### Screening crystals of three elements for a target elastic constant C33

Our goal is a crystal with an elastic constant C33 of 649 GPa, within 20 GPa, among 13 crystals of three elements. With PET-OMAD-S in UPET, we calculate one candidate at a time until we find one. For every candidate the mean nearest-neighbour distance is known from earlier calculations, and the table below summarises these values.

```
candidate  structure  mean nearest-neighbour distance (Å)
GaInP2           R3m                               2.4045
PbBrF         P4/nmm                               2.7495
TaAlN         P4/nmm                               2.3274
Tl2CdTe4         I-4                               2.8413
AlGaBi2       P4/mmm                               3.2194
HfMo3N4        P-3m1                               2.1756
TaW2N3         P-6m2                               2.1869
TiMoN2         P-3m1                               2.1249
CdZnS2         P-4m2                               2.3817
Ba2PI           R-3m                               3.2890
CdTiO3           R-3                               1.9446
CuInS2         I-42d                               2.3332
Cs2HgO2       I4/mmm                               2.3106
```

Earlier results for crystals of three elements show that those with a larger mean nearest-neighbour distance mostly have a lower elastic constant C33, and we use this to guide the choice of candidates.

We start with Tl2CdTe4, whose elastic constant C33 comes out as 36 GPa. Since we are below the target, the next candidate should have a smaller mean nearest-neighbour distance. We choose TiMoN2, whose mean nearest-neighbour distance is 2.1249 Å, and get 644 GPa. With this result the search is over, because this crystal is the one being sought.